**Searching crystals that contain sulfur for a given effective hole mass**

Among 14 crystals that contain sulfur, one with an effective hole mass of 0.545 mₑ is sought, within 0.070 mₑ. The effective hole mass comes from r2SCAN+D3(BJ) runs in the unnamed plane-wave code, one candidate after the other.

Below is the band gap for each candidate, as found in earlier calculations.

```
candidate   structure  band gap (eV)
H16C11S2          P-1          1.831
Sn4SeS7          P3m1          1.633
SbAsS3           C2/m          0.897
MgHg4S5         I-4m2          0.408
TiSn2SeS5        P3m1          0.418
BiSbTe2S          R3m          0.354
H15C14SO          P-1          0.770
Ga4TeSeS2        P3m1          0.852
W3MoS8          P-6m2          0.931
WS2          P6_3/mmc          1.119
InS              R-3m          1.180
GaAg2BSe3S         P1          1.664
W2MoSeS5           Cm          1.081
As3PS6             Pm          0.768
```

Earlier results for crystals that contain sulfur suggest that a larger band gap usually comes with a larger effective hole mass. The search uses this.

Starting with H16C11S2 gives 2.025 mₑ. The result exceeds the target, so a crystal with a smaller band gap follows. As3PS6, with 0.768 eV, gives 0.564 mₑ. The result lies within the tolerance, so this is the crystal being sought.